Drude plasma energy of TiB2 (P6/mmm) and the strain along [1-100] under uniaxial stress required for a given value

The task is to find the strain along [1-100] under uniaxial stress at which TiB2 (P6/mmm) has a Drude plasma energy of 3.656 eV, to within 0.020 eV. The answer is sought through PBEsol calculations in GPAW 26.7.0. Runs can be performed only at -2.4, -1.2, 0, +1.2 and +2.4 %.

A first run at 0 % gives 3.603 eV. This is too low, and a single run cannot show which way to move, so a second run is made at +1.2 %. It gives 3.531 eV.

The straight line through the two most recent results meets the target at about -0.9 %. The nearest possible setting is -1.2 %, and it gives 3.670 eV. The result meets the target within the tolerance, and the search stops here, after three runs.